NaN3 (R-3m): finding the pressure that gives a chosen band gap

This section determines the pressure at which NaN3 (R-3m) attains a band gap of 3.72 eV, with a tolerance of 0.02 eV. All runs use LDA in ABINIT 10.8.3. Before these calculations, the structures were relaxed with PBEsol. The available runs are limited to 0, 3, 6 and 9 GPa.

At 0 GPa, the calculation yields 3.88 eV. The opening run sat at one end of the range of settings. Its value is too high. This leaves only the settings on one side. The search continues with 3 GPa, which yields 3.72 eV. The result falls within the tolerance around the target. The search is complete after two runs.